Share of Ba replaced by Sr as a control parameter for the mean nearest-neighbour distance of Ba5Ta2Nb2O15 (P-3m1)

For Ba5Ta2Nb2O15 (P-3m1), the share of Ba replaced by Sr is varied until the mean nearest-neighbour distance comes within 0.002 Å of 2.068 Å, with each setting calculated in VASP 6.6.1 at the PBEsol level. Runs are possible at the following settings only: 0, 40, 60, 80 and 100 %.

The search is started at 40 %, where 2.077 Å is found.
Because a single run gives no indication of how the setting should be changed to lower the value, a second run is performed at 0 %. The result is 2.094 Å.
A straight line through the last two runs reaches the target at about 61 %. The nearest available setting, 60 %, is used next and gives 2.067 Å.
The target is thereby met within the tolerance, so no further runs are made.